Searching among crystals of three elements for a target mean nearest-neighbour distance

Which of these 10 crystals of three elements has a mean nearest-neighbour distance of 2.119 Å, within 0.040 Å? We calculate the mean nearest-neighbour distance with LDA in Quantum ESPRESSO, one candidate at a time.

For every candidate we already know the mean atomic mass, as the following table shows.

```
candidate          mean atomic mass (u)
Zn2CuO3 (P3m1)                     40.4
Al2SbP (R-3m)                      51.7
Ni2SiGe3 (Pn-3m)                   60.6
MgCdTe2 (R3m)                      98.0
Ga3InN4 (Cmmm)                     47.5
HfSiO4 (I4_1/a)                    45.1
HfGeS (P4/nmm)                     94.4
AgBS2 (I-42d)                      45.7
CuSbI4 (P2/m)                     115.5
CdAg2Pb (Heusler)                 133.8
```

For crystals of three elements, earlier results give a useful rule: the mean atomic mass and the mean nearest-neighbour distance mostly rise together, so a higher mean atomic mass points to a larger mean nearest-neighbour distance. We let this guide the search.

1. For Ni2SiGe3, our first candidate, the calculation gives 2.405 Å.
2. To bring the result down, we pick a crystal with a lower mean atomic mass, namely Zn2CuO3 at 40.4 u. The calculation gives 1.923 Å.
3. From the last two results, a straight line suggests a mean atomic mass of roughly 48.6 u. Among the candidates still open, Ga3InN4 is closest with 47.5 u. It gives 2.114 Å.

This result agrees with 2.119 Å within the tolerance, and the search ends with this crystal after three runs.